We determine at what share of Cd replaced by Zn the maximum zone-centre vibration frequency of CdTe (zinc blende) comes to 186 cm⁻¹ within a tolerance of 2 cm⁻¹. The calculations are carried out with PBEsol in Quantum ESPRESSO. Within the present set of calculations, the setting can take only the values 0, 25, 50, 75 and 100 %, and values in between are not accessible.

At 0 %, the starting point of the search, the result is 149 cm⁻¹. With the first run placed at the outermost setting and its result below the target, every remaining candidate lies on one side. The next step is 50 %, and it gives 174 cm⁻¹. Drawing a straight line through the two most recent results, we estimate that the target is reached near 74 %. We therefore run at 75 %, the closest available setting, and obtain 180 cm⁻¹. A linear estimate based on the two latest runs puts the target near 100 %. Running at 100 %, the nearest available setting, we obtain 185 cm⁻¹. Since this falls inside the tolerance, the search ends, after four runs in total.

All calculations made in the course of this search appear in the table below, in the order in which they were run.

```
share replaced (%)  max. vibration at Γ (cm⁻¹)
0                                          149
50                                         174
75                                         180
100                                        185
```